### Screening of crystals that contain tellurium for a given band gap

Among 13 crystals that contain tellurium, a crystal with a band gap of 1.3 eV, within 0.1 eV, is sought. Candidates are calculated one after another with MS2, using GPAW 26.7.0.

For all candidates, the mean atomic mass is available beforehand, as listed below.

```
candidate     structure  mean atomic mass (u)
LiInTe2           P-4m2                 94.24
CdTe        zinc blende                120.00
Hg4TeSeS2            Cm                134.13
Cd2TeSe            P3m1                107.85
K2Te       antifluorite                 68.60
Li2GeTe3           Imm2                 78.22
AlGaCdTe4           I-4                102.79
PdTe          NiAs type                117.01
Na2Te      antifluorite                 57.86
Sr2NiTeO6          C2/m                 45.75
Hg3Te2Se           P3m1                155.99
BeTe        zinc blende                 68.31
PdTe        zinc blende                117.01
```

Earlier results show a trend for crystals that contain tellurium: those with a higher mean atomic mass mostly have a smaller band gap. Candidates are chosen with this in mind.

The first calculation concerns Hg4TeSeS2. Its band gap comes out at 0.0 eV.

Since the value falls short of the target, the next candidate should have a lower mean atomic mass. The calculation for LiInTe2, whose mean atomic mass is 94.24 u, gives 1.3 eV.

The crystal thus meets the target of 1.3 eV, and the search concludes.